Choosing the pressure that gives MgB2 (P6/mmm) its target volume per atom

We seek the pressure at which MgB2 (P6/mmm) has a volume per atom of 8.494 Å³ (tolerance 0.080 Å³). The volume per atom is calculated with LDA, using VASP. We may carry out runs at 0, 5, 10 and 20 GPa and at no intermediate or additional settings.

Run 1 at 0 GPa: 9.234 Å³.
At present the value is too high. It is known that pressure lowers the volume per atom, so the search moves to 10 GPa. This gives 8.715 Å³.
Continuing in the same direction, at 20 GPa the result is 8.305 Å³.
No setting meets the tolerance. The neighbouring settings 10 GPa and 20 GPa give results either side of the target of 8.494 Å³, but neither lies close enough. The nearer is 20 GPa, with 8.305 Å³, and a straight line between the two results reaches 8.494 Å³ at about 15.4 GPa.

The following table sets out each run in turn, in the order in which the calculations were made.

```
pressure (GPa),volume per atom (Å³)
0,9.234
10,8.715
20,8.305
```